### Screening of crystals of the CsCl type that contain hydrogen for a target volume per atom

The question addressed is which of 8 crystals of the CsCl type that contain hydrogen has a volume per atom of 7.9 Å³, within 0.3 Å³. The volume per atom is calculated one candidate at a time with PBE in the unnamed code. For all candidates, the mean atomic mass is known in advance. The values are given in the following table.

```
candidate  mean atomic mass (u)
MgH                        12.7
SnH                        59.9
HF                         10.0
ZnH                        33.2
LiH                         4.0
NaH                        12.0
CdH                        56.7
CsH                        67.0
```

In choosing candidates, use is made of earlier results for crystals of the CsCl type that contain hydrogen, in which a larger volume per atom was mostly found where the mean atomic mass was higher.

1. A first calculation was made for CsH, giving 28.6 Å³.
2. Since the result was too high, LiH was chosen next for its lower mean atomic mass of 4.0 u. A value of 7.9 Å³ was obtained.

The search was completed after two runs: LiH gives 7.9 Å³, within the tolerance.